Goal: a band gap of 2.09 eV for ZnS (wurtzite), within 0.01 eV, by choosing the biaxial strain in the (10-10) plane. Method: PBEsol+D3, run in GPAW. Only the settings -0.75, 0, +0.75 and +1.5 % are open to us.

The search starts at 0 %, which gives 2.27 eV.
Too high so far. We cannot yet tell which way to move. The second run, at +1.5 %, yields 2.09 eV.
That result is close enough to the target of 2.09 eV. The search stops here.